**Selecting among crystals that contain scandium by density of states near the Fermi level**

This part of the data set looks for a crystal among 13 crystals that contain scandium whose density of states near the Fermi level is 0.6 states/eV per atom, to within 0.1 states/eV per atom. Candidates are calculated one after the other with PBE in VASP. The following table lists the candidates together with their mean nearest-neighbour distance, which earlier calculations had already provided.

```json
[
  {"candidate": "ScZr3Si4", "structure": "Imm2", "mean nearest-neighbour distance (Å)": 2.5994},
  {"candidate": "Sc2TiAlO6", "structure": "P4/mmm", "mean nearest-neighbour distance (Å)": 1.9804},
  {"candidate": "ScTiO3", "structure": "R-3c", "mean nearest-neighbour distance (Å)": 2.0244},
  {"candidate": "YSc", "structure": "R-3m", "mean nearest-neighbour distance (Å)": 3.4026},
  {"candidate": "Y2Sc2BN5", "structure": "I4/mmm", "mean nearest-neighbour distance (Å)": 1.9389},
  {"candidate": "Li2Sc2Sn", "structure": "P4/mbm", "mean nearest-neighbour distance (Å)": 2.6392},
  {"candidate": "ScZnAu", "structure": "P6_3/mmc", "mean nearest-neighbour distance (Å)": 2.7418},
  {"candidate": "La2ScFeO6", "structure": "P4/mmm", "mean nearest-neighbour distance (Å)": 2.1051},
  {"candidate": "ScVH2", "structure": "Pmmm", "mean nearest-neighbour distance (Å)": 1.8457},
  {"candidate": "ScNb", "structure": "WC type", "mean nearest-neighbour distance (Å)": 3.0663},
  {"candidate": "KScFe2O4", "structure": "P4/mmm", "mean nearest-neighbour distance (Å)": 2.0925},
  {"candidate": "Sc4AlInFe2", "structure": "Pmmm", "mean nearest-neighbour distance (Å)": 2.7872},
  {"candidate": "ScNbSi2", "structure": "Pmc2_1", "mean nearest-neighbour distance (Å)": 2.5453}
]
```

Since earlier results for crystals that contain scandium show that those with a larger mean nearest-neighbour distance mostly also have a higher density of states near the Fermi level, the mean nearest-neighbour distance served as a guide in choosing the next candidate. The search begins with ScNb, and the calculation gives 1.1 states/eV per atom. Being above the target, this calls for a smaller mean nearest-neighbour distance. The next candidate is therefore ScNbSi2, whose mean nearest-neighbour distance of 2.5453 Å leads to 0.3 states/eV per atom. According to a linear estimate based on the last two results, a mean nearest-neighbour distance of about 2.7407 Å should meet the target. Of the remaining candidates, ScZnAu lies closest at 2.7418 Å, and the calculation returns 0.5 states/eV per atom. This crystal is the one that was looked for, and the search stopped here.